A crystal with a set longitudinal speed of sound, sought among crystals that contain selenium

The 13 candidates are crystals that contain selenium, and the aim is a longitudinal speed of sound of 3.25 km/s within 0.08 km/s. Calculations use PBE in the unnamed plane-wave code, one candidate per run.

Values of volume per atom from earlier calculations are given for each candidate in the table below.

```
candidate    structure  volume per atom (Å³)
NbCu3Se3S          R3m                  22.8
HfSe2            I-42d                  35.7
Zn3Cd3Se5S        P3m1                  26.0
BeCd2Se2S        I-4m2                  23.9
HfSe2O6         P2_1/c                  16.9
Sn4Se7S            R3m                  27.7
Al3GaSe6            R3                  21.3
SnSe2            Fd-3m                  28.2
SnSe         rock salt                  27.8
Cd6TeSeS4         C222                  28.2
GePb4Te2Se3         Cm                  31.3
GeSe         rock salt                  22.7
ZnAlInSe4          I-4                  26.5
```

The choice was guided by earlier results for crystals that contain selenium: where the volume per atom is larger, the longitudinal speed of sound is mostly lower.

For BeCd2Se2S, taken first, the longitudinal speed of sound is 4.20 km/s. To bring the result down, SnSe2 is calculated next, with a larger volume per atom of 28.2 Å³. It gives 3.21 km/s. The target of 3.25 km/s is met by this crystal. The search is complete after two runs.